Calculations with PBEsol in the unnamed code are used to find the strain along [110] under uniaxial stress at which HfO2 (P4_2/nmc) has a mean nearest-neighbour distance of 2.057 Å. A deviation of up to 0.001 Å is accepted. The search is limited to the settings -1, 0, +1 and +2 %, since runs are possible there and nowhere else.

A first run at 0 % gives 2.061 Å.

So far the result is too high. It is known that stretching a crystal usually moves its atoms apart. This points to −1 % as the next setting, which gives 2.057 Å.

That lies within the tolerance around the target of 2.057 Å. The search stops here.